At which strain along [0001] under uniaxial stress does the volume per atom of AlGaInP3 (P3m1) reach 21.44 Å³, within 0.01 Å³? We answer this with PET-OMAD-S+D3(BJ) calculations in UPET. Only the settings 0, +0.8, +1.6 and +2.4 % can be used.

First run: 0 %, giving 21.35 Å³. The value so far is too low. Since stretching a crystal usually gives it more volume, the next setting is +1.6 %. It gives 21.53 Å³. A linear estimate from the last two runs puts the target near +0.80 %. We run at +0.8 %, the closest setting, and get 21.44 Å³. This value is within the tolerance of the target. The search took three runs in total.